Selecting from crystals that contain tellurium by formation energy

We search among 9 crystals that contain tellurium for one with a formation energy of 1.24 eV/atom within 0.03 eV/atom, computing one candidate after the other with SCAN+rVV10 in VASP.

Earlier calculations give the volume per atom of each candidate, as the following table lists.

| candidate | volume per atom (Å³) |
|---|---|
| Bi4Te4SO (P2/m) | 29.5 |
| GaGeTe3 (P-31m) | 29.9 |
| In3AgSb2Te2 (P-4m2) | 33.8 |
| TeO2 (Aea2) | 14.0 |
| CrTe2 (CdI2 type) | 25.8 |
| SrMnTeO6 (P312) | 13.3 |
| Mg2ZnTe3 (P-3m1) | 25.1 |
| Sn4TeS7 (P3m1) | 24.5 |
| Te2C (rutile) | 35.5 |

To choose candidates, we use a trend from earlier results: among crystals that contain tellurium, a larger volume per atom mostly comes with a higher formation energy.

1. In3AgSb2Te2 comes first. Its formation energy is -0.20 eV/atom.
2. Since the value is too low, we choose Te2C, with a larger volume per atom of 35.5 Å³, and obtain 1.23 eV/atom.

With this the target 1.24 eV/atom is reached, and this crystal is our answer. The search uses two runs.